For Al3GaO6 (Cm), the in-plane stress is to reach 3.316 GPa, within 0.600 GPa. The biaxial strain in the (001) plane needed for this is found with PET-MAD-S 1.6 calculations in UPET. The available runs are limited to -1.5, -0.75, +0.75 and +1.5 %.

A first run is made at +1.5 %. The result is 5.808 GPa.

So far the value is too high. It is known that more stretching needs more tensile stress. The search therefore moves to +0.75 %, which gives 2.955 GPa. That is within the tolerance, so no further run is needed.